Which strain along [010] under uniaxial stress gives CsGaS2 (C2/c) a uniaxial stress of −0.119 GPa, within 0.010 GPa? We address this with PBE calculations in VASP 6.6.1. Calculations are available only at -1, -0.5, +0.5 and +1 %.

Our first run uses −0.5 % and returns −0.076 GPa. The current result is too high. It is known that more stretching needs more tensile stress. This points to −1 %, which yields −0.151 GPa. Between −1 % and −0.5 %, two neighbouring settings, the result passes the target of −0.119 GPa. Both results lie outside the tolerance. With −0.151 GPa, −1 % is the closer of the two. The target would be reached at roughly −0.79 % on a straight line.